I look for the pressure at which the density of Re2Mo2SeS7 (P3m1) comes to 6.517 g/cm³, within 0.010 g/cm³, using rVV10 in the unnamed code. I can give results for 0, 0.5, 1 and 1.5 GPa only, since these are the settings at which runs are possible.

I start at 0 GPa, which gives 6.377 g/cm³. So far the result is too low, and pressure raises the density. I therefore tried 0.5 GPa next and got 6.448 g/cm³. Drawing a straight line through the last two results, I expect the target at about 0.99 GPa. At 1 GPa, the nearest setting, I get 6.511 g/cm³. That is close enough to the target of 6.517 g/cm³, and the search ends here.